Task: find the biaxial strain in the (0001) plane at which the strain normal to the plane of Ta2NbN3 (P-6) reaches 0.568 %, within 0.060 %. We answer this with SevenNet-l3i5 calculations in SevenNet. The available settings are -1, -0.5, +0.5 and +1 %. No other values can be used.

First we calculate at +1 %. This gives -0.553 %. The value so far is too low. Since a crystal that is stretched in a plane usually gets thinner across it, we move to -0.5 %. It gives 0.279 %. A linear estimate from the last two runs gives about -1.02 %. The nearest setting available is -1 %. There we get 0.560 %. This is within the tolerance, so the search ends.